Question: at which share of Sc replaced by Ga does the density of Sc2O3 (R-3c) reach 4.69 g/cm³, within 0.10 g/cm³? Answered with AM05 calculations in SIESTA 5.4.2. Calculations can be done at 0, 25, 50, 75 and 100 % only.

Initial setting 100 % gives 6.30 g/cm³. First run at an extreme setting: the value is too high. All remaining settings lie on one side of it. Next is 75 %, with a result of 5.63 g/cm³. From a linear estimate, the target lies at about 40 %. Running the nearest setting, 50 %: 5.03 g/cm³. The last two points put the target near 36 % on a straight line. Run at 25 %, the nearest available, gives 4.47 g/cm³. The target of 4.69 g/cm³ falls between the results of two adjacent settings, 25 % and 50 %. Both miss the tolerance, so the search stops without a match. The best available is 25 % at 4.47 g/cm³. A linear estimate places the target at about 35 %.